Finding the strain along [100] under uniaxial stress that gives NiCu2Sn (Amm2) a desired volume per atom

Suppose we need the volume per atom of NiCu2Sn (Amm2) to be 13.304 Å³, within 0.005 Å³. Calculations with PET-OMAD-S in UPET 0.3.1 tell us which strain along [100] under uniaxial stress achieves this. Calculations are available only at the following settings: 0, +0.75, +1.5 and +2.25 %.

The first run, at 0 %, gives 13.262 Å³. The value so far is too low. Since stretching a crystal usually gives it more volume, the next setting to try is +1.5 %, which gives 13.319 Å³. With the target enclosed by the results at 0 % and +1.5 %, we choose +0.75 % between them and obtain 13.294 Å³. No available setting reaches the target of 13.304 Å³ within the tolerance. The neighbouring settings +0.75 % and +1.5 % give results on either side of the target, but both fall outside it. The closest is +0.75 %, with 13.294 Å³. A straight line between the two results would reach the target at about +1.05 %.